At which biaxial strain in the (110) plane does the minimum optical phonon frequency of AlP (zinc blende) reach 433 cm⁻¹, within 2 cm⁻¹? Calculations with PBE in GPAW 26.7.0 answer this. Runs can only be done at -2.4, -1.2, +1.2 and +2.4 %. Nothing in between is available.

The search begins at +1.2 %, with a result of 415 cm⁻¹. The first value lies below the target. Which way to move is not yet known, so a second run follows at −1.2 %, with 434 cm⁻¹. This meets the tolerance, which ends the search after two runs.